For SiC (P6_3mc), we search for the shear strain between [11-20] and [0001] that gives a band gap of 1.826 eV within 0.020 eV, calculating each setting with PBE in GPAW. Keep in mind that calculations are available only at 0, +1.8, +3.6 and +5.4 %, so the answer has to be one of these settings.

At 0 %, the first calculation yields 2.017 eV. Result of the first run, at an extreme setting: too high. Settings on one side are therefore excluded, and +1.8 % is run next. It gives 1.951 eV. A linear estimate from the last two points puts the target near +5.2 %. We take the closest setting, +5.4 %, and obtain 1.703 eV. Fitting a straight line to the last two results suggests +3.6 %. Rounding to the nearest available setting, we run +3.6 % and get 1.834 eV. This is within the tolerance, so the search stops here.

Below, the runs described above are listed in the order in which they were carried out.

```
strain (%)	band gap (eV)
0	2.017
1.8	1.951
5.4	1.703
3.6	1.834
```